Here we search among crystals. There are 15 crystals that contain silicon to choose from. We want a Debye temperature of 405 K (within 10 K). Each calculation uses SevenNet with SevenNet-l3i5 and covers one candidate. We already know the mean atomic mass for every candidate. Here it is:

\begin{tabular}{lr}
\hline
candidate & mean atomic mass (u) \\
\hline
Si2Ge3Sn2C (Cmm2) & 65.44 \\
CuSi2P3 (Imm2) & 35.44 \\
Hf3Ti3Si2C4 (P3m1) & 65.27 \\
SiGeSnPbO8 (P2) & 46.22 \\
Co3PdSi4 (R3) & 49.44 \\
HfWSiC (R3m) & 100.61 \\
WSiGe (I4mm) & 94.85 \\
Rh3Si2Se2 (R-3m) & 74.69 \\
HfSiO4 (Cmmm) & 45.10 \\
Si2CSO (Cc) & 23.25 \\
NiPd2RuSi4 (Pm) & 60.62 \\
Ni2SiGe (Pmc2\_1) & 54.53 \\
MoSi2C3 (Imm2) & 31.36 \\
Si3Ge5Sn2 (I-4m2) & 68.48 \\
TiSi4C5 (R3m) & 22.03 \\
\hline
\end{tabular}

Here a rule from crystals that contain silicon helps. As the mean atomic mass goes up, the Debye temperature mostly goes down in these crystals. We choose accordingly.

First up: MoSi2C3. We get a Debye temperature of 601 K. Above the target, so the next candidate should have a higher mean atomic mass. Si3Ge5Sn2, at 68.48 u, gives 274 K. Draw a straight line through the last two results. It puts the target at a mean atomic mass of about 53.61 u. Of the candidates left, Ni2SiGe comes nearest, at 54.53 u. It gives 379 K. From a straight line through the last two results, we expect the target near a mean atomic mass of 51.08 u. Among those left, Co3PdSi4 is nearest, with 49.44 u. There we get 399 K. That does it. Co3PdSi4 gives 399 K and meets the target of 405 K, after four runs.